The task is to find the pressure at which Mn2SeO (R-3m) has a net spin moment per atom of 1.84 μB, to within 0.01 μB. The calculations use PBEsol in VASP. The runs were limited to 0, 5, 10 and 15 GPa, and any answer has to be chosen from among these settings.

A first calculation at 0 GPa yields 2.02 μB. The search began at one boundary of the settings, where the value proved too high. Moving to the only side left, it tries 5 GPa and finds 1.96 μB. Drawing a straight line through the last two points gives about 15.0 GPa for the target. The nearest setting we can use is 15 GPa. It gives 1.84 μB. That result is close enough to the target of 1.84 μB, and no further runs are needed.